At which strain along [001] under uniaxial stress does the volume per atom of ZrHfMo4 (F-43m) come to 18.22 Å³, within 0.01 Å³? Calculations with PBE in VASP 6.6.1 answer this. At present, the runs are limited to -3, -2, -1 and 0 %.

The first run, at -2 %, gives 18.12 Å³. The value so far is too low. Since stretching a crystal usually gives it more volume, the next run uses 0 %, which gives 18.22 Å³. Since this lies within the tolerance of the target, no further runs are needed.